A search among crystals that contain antimony for a given maximum zone-centre phonon frequency without LO shift

To find a crystal among 17 crystals that contain antimony whose maximum zone-centre phonon frequency without LO shift equals 223.10 cm⁻¹ within 20.00 cm⁻¹, we calculated the maximum zone-centre phonon frequency without LO shift candidate by candidate using SevenNet-0+D3(BJ) in SevenNet.

Each candidate's mean atomic mass was known beforehand and is given in the table below.

```
candidate          mean atomic mass (u)
SbAsTe2S (R3m)                    96.79
In2BiSbTe6 (R3m)                 132.60
Al2SbAsO8 (P222)                  31.55
LiNbSb2O6 (P4mm)                  43.94
AlIn6Sb7 (R3)                    112.02
Sb2Te2Se (R-3m)                  115.54
GaBSb2 (P-4m2)                    81.01
AlGaSbAs (Pmm2)                   73.35
Al2GaSb3 (P3m1)                   81.49
Sb2SeSI2 (Pmn2_1)                101.39
BiSb3Te5Se (Cm)                  129.12
GaInSb2 (P-4m2)                  107.02
GaIn4Sb3As2 (Cm)                 104.41
BiSbTe3 (P2/m)                   142.71
Bi3SbSe6 (R3m)                   122.25
TaSbBr8 (P2/m)                    94.19
Bi5SbSe6 (P3m1)                  136.71
```

Since earlier results for crystals that contain antimony show that a lower maximum zone-centre phonon frequency without LO shift is mostly found where the mean atomic mass is higher, the search was directed accordingly.

We began with Al2GaSb3, for which the calculation yields 290.59 cm⁻¹.

This is above the target, so we turned to a crystal with a higher mean atomic mass, namely TaSbBr8 (94.19 u), which gives 229.32 cm⁻¹.

With agreement within the tolerance, this crystal is the one sought, found after two runs.